Goal: find the biaxial strain in its plane at which the film height of TaSnSe4 (single layer) equals 3.397 Å to within 0.010 Å. Method: PBEsol calculations in VASP. Runs can be done at 0, +1.2, +2.4 and +4.8 %, and at no other setting.

We start at +4.8 %. The result is 3.254 Å. The result of the first run, made at the edge of the range of settings, was below the target. This leaves settings on one side only. Of these, +1.2 % is run next, with the result 3.400 Å. The value is close enough to the target of 3.397 Å, so no further run is needed. If we interpolate between the runs, the setting for exactly 3.397 Å is about +1.27 %.